Among 13 crystals of four elements, we look for a crystal whose transverse speed of sound equals 4.237 km/s within 0.090 km/s. Each candidate is calculated in turn with PET-MAD-S 1.6 in UPET. Earlier calculations provide the mean nearest-neighbour distance for every candidate, as the following table shows.

| candidate | structure | mean nearest-neighbour distance (Å) |
|---|---|---|
| Nb2Mo2Si7Ge | P4mm | 2.600 |
| Zn4Te2SeS | Cm | 2.448 |
| TaWSi2Ge2 | P4mm | 2.664 |
| Rb3KZnP2 | R3m | 2.882 |
| ZrHfVN3 | P-3m1 | 2.185 |
| ZrHfTi2N4 | P2/m | 2.182 |
| Cd3Sn2PbS6 | Pm | 2.722 |
| GaIn2Sb2As | P3m1 | 2.657 |
| Cu2HgSiSe4 | I-42m | 2.382 |
| GaInBSb3 | Imm2 | 2.533 |
| Cd2SnPbP4 | I-4 | 2.551 |
| GaIn3Sb3As | Pmm2 | 2.714 |
| Na2LiSb3S6 | P2/m | 2.652 |

We rely on earlier results for crystals of four elements, in which a larger mean nearest-neighbour distance mostly accompanies a lower transverse speed of sound, to select among the candidates.

1. We start with Rb3KZnP2, whose transverse speed of sound comes out at 1.591 km/s.
2. Being below the target, this points to a crystal with a smaller mean nearest-neighbour distance, and Cu2HgSiSe4, at 2.382 Å, yields 2.019 km/s.
3. To bring the value up, we select ZrHfTi2N4, whose mean nearest-neighbour distance of 2.182 Å is smaller, and obtain 4.196 km/s.

The calculation for ZrHfTi2N4 gives 4.196 km/s, which meets the target.